This search goes through 15 films that contain tin for an ionisation energy of 3.94 eV, within 0.10 eV. PBE calculations in CP2K 2026.2 treat one candidate at a time. Below is the band gap for each candidate, as found in earlier calculations.

| candidate | crystal structure | film | band gap (eV) |
|---|---|---|---|
| SiGe2Sn3(11-20) | P3m1 | 4.3 Å, H-capped | 1.599 |
| SnS2(110) | I-42d | 8.7 Å | 1.569 |
| Ge3Sn(11-20) | P3m1 | 6.3 Å, H-capped | 1.668 |
| SnPb4Se5(11-20) | R-3m | 4.4 Å | 1.363 |
| Si2GeSnC2(100) | I-4m2 | 3.5 Å | 0.213 |
| ZnSnAsP(010) | Cc | 4.1 Å | 1.044 |
| RbTlSnF6(11-20) | P3m1 | 9.3 Å | 4.792 |
| KSn2AsBr2(11-20) | P-6m2 | 4.2 Å | 1.228 |
| BaSn2PbO6(100) | I-42m | 11.7 Å | 0.697 |
| Si2Sn(11-20) | P-3m1 | 8.3 Å, H-capped | 1.293 |
| Si2Ge3Sn(010) | Imm2 | 18.2 Å, H-capped | 0.401 |
| SnPb4Te2Se3(11-20) | R3m | 8.9 Å | 0.967 |
| Mg2Zn3SnSe3S3(10-10) | P31m | 12.1 Å | 1.538 |
| CaZrCu2Sn2(11-20) | R3m | 4.5 Å | 0.243 |
| PtSnSe(001) | P2_13 | 12.7 Å | 0.424 |

In earlier results for films that contain tin, band gap and ionisation energy mostly rise together. A candidate with a larger band gap is therefore expected to have a higher ionisation energy.

1. Starting with RbTlSnF6(11-20) gives 7.95 eV.
2. That is too high, so the next candidate has a smaller band gap: BaSn2PbO6(100), at 0.697 eV. It gives 5.83 eV.
3. Above the target. Si2GeSnC2(100) has a smaller band gap, 0.213 eV, and gives 3.85 eV.

That matches 3.94 eV within the tolerance. The search stops after three runs.